For 10 crystals of space group P4mm, the Debye temperature is calculated successively with MACE-MPA-0 in MACE 0.3.16 until one is found with a value of 435 K, within 8 K. The table below lists the mean nearest-neighbour distance of every candidate, taken from earlier calculations.

```
candidate     mean nearest-neighbour distance (Å)
K2Ca2SbAs                                   3.164
FeNi2Pt                                     2.546
Th2PIO2                                     2.627
Th2AsIO2                                    2.628
TiTaMo2                                     2.751
Al3NiPtRu                                   2.563
Sr2Pd4SbAs2P                                2.703
Th2SbIO2                                    2.700
MnNi9PdPt                                   2.542
MoTeO6                                      1.876
```

The choice of candidates rests on earlier findings for crystals of space group P4mm, according to which their mean nearest-neighbour distances and Debye temperatures mostly vary in opposite directions. For Al3NiPtRu, the first candidate, the Debye temperature is found to be 409 K. This result is too low, so a crystal with a smaller mean nearest-neighbour distance is taken next: MnNi9PdPt, whose mean nearest-neighbour distance is 2.542 Å. It gives 433 K. The value lies within the tolerance of the target, and the crystal sought has been identified after two runs.